Our task is to find the biaxial strain in the (0001) plane at which NaSb3O9 (P6/mmm) has a mean nearest-neighbour distance of 2.052 Å, within 0.002 Å. We shall do this by running PBE calculations in Quantum ESPRESSO. Only the following settings are available for the runs: -2, -1, 0, +1 and +2 %.

We begin at 0 %, which gives 2.033 Å. At the moment the value is too low. It helps to recall that stretching a crystal usually moves its atoms apart. Following this, we choose +2 %, and the result is 2.051 Å. That falls within the tolerance, and the search is complete.